This search looks for the pressure at which Sr2SnPbO6 (P4/mmm) has a mean nearest-neighbour distance of 2.225 Å, within 0.002 Å. Each run uses PBE in the unnamed code. Runs are available only at 0, 2, 4 and 6 GPa.

The first setting is 0 GPa. It gives 2.241 Å.

So far the result is too high. Because pressure usually brings the atoms closer together, the search moved to 2 GPa. That run gave 2.231 Å.

From a straight line through the last two runs, the target lies at about 3.2 GPa. At 4 GPa, the nearest setting, the result is 2.221 Å.

The result for 2 GPa lies on one side of 2.225 Å, and the result for 4 GPa lies on the other. No setting lies between 2 GPa and 4 GPa. Neither result is close enough. The nearer result belongs to 4 GPa and is 2.221 Å. A linear estimate for the target setting is about 3.2 GPa.